Finding the volume per atom that gives In (fcc) a set pressure

The pressure of In (fcc) depends on the volume per atom. We look for the setting that gives 3.3 GPa, within 0.4 GPa. Each run uses revPBE in the unnamed code. The runs exist for 24.991, 26.127, 28.398, 29.535, 30.67 and 31.806 Å³, and for no other settings.

We begin with 28.398 Å³. This gives 0.0 GPa. Here a smaller volume means a higher pressure. Our result is too low, so 26.127 Å³ is the sensible next step. It yields 3.3 GPa. This lies within the tolerance of the target, so the search ends.